At which pressure does the maximum zone-centre phonon frequency without LO shift of AlInO3 (P6_3/mmc) reach 761 cm⁻¹, within 1 cm⁻¹? We answer this with calculations using PBEsol in VASP. The available settings are 0, 1.5, 3 and 4.5 GPa, and runs can only be done at these values.

At 3 GPa, the first calculation gives 778 cm⁻¹. Too high. To see which way the value moves, we need a second run, this time at 1.5 GPa. It gives 769 cm⁻¹.

With a straight line through the two latest results, we expect the target near 0.2 GPa. The nearest setting we have is 0 GPa, and there we get 760 cm⁻¹. That is close enough to the target of 761 cm⁻¹, so the search stops here after three runs.

To sum up, this table shows each run we made, in the same order as in the text.

| pressure (GPa) | max. phonon at Γ, no LO shift (cm⁻¹) |
|---|---|
| 3 | 778 |
| 1.5 | 769 |
| 0 | 760 |